**GeSnSe2 (R-3m): volume per atom against strain along [11-20] under uniaxial stress**

The target is a volume per atom of 25.42 Å³ for GeSnSe2 (R-3m), within 0.02 Å³. The setting to vary is the strain along [11-20] under uniaxial stress. Each run uses PET-OMat-S in UPET. Runs are possible only at 0, +1.2, +2.4 and +3.6 %.

At 0 %, the first run gives 25.21 Å³. So far the value is too low. Since stretching a crystal usually gives it more volume, we move to +1.2 %. The result is 25.32 Å³.

A straight line through the last two runs reaches the target at about +2.3 %. The nearest available setting is +2.4 %. It gives 25.42 Å³. This meets the target 25.42 Å³. No further runs are needed.